The biaxial strain in the (0001) plane giving ZnS (P6_3mc) a strain normal to the plane of 0.7 % (within 0.1 %) is sought. Each run uses SevenNet-l3i5 in SevenNet. Runs are available only at -2, -1, +1 and +2 %.

Start at -2 %. Result: 1.3 %. -1 % was chosen next because a crystal that is stretched in a plane usually gets thinner across it and the value so far is too high. It gives 0.7 %. The result is close enough to 0.7 %. Search ends.